For Sc2GaN3 (P-3m1), the task is to locate the biaxial strain in the (0001) plane that gives a minimum direct gap of 2.033 eV, with a tolerance of 0.005 eV. The runs are done with PBE in Elk 10.4.9. These calculations start from structures relaxed with PBEsol, not with the method used for the properties themselves. Runs exist for -1, -0.5, 0, +0.5 and +1 % and for no other settings, so the question has to be answered on this grid.

We start at 0 % and obtain 2.016 eV.

The result is too low, but from one point we cannot yet see the direction. A second run at -0.5 % gives 1.972 eV.

The last step went the wrong way, so the next run is at +1 %, on the other side. It gives 2.045 eV.

Since the results at 0 % and +1 % bracket the target, we choose +0.5 %, which lies between them, and obtain 2.033 eV.

Since this lies within the tolerance, no further runs are needed. In total the search took four runs.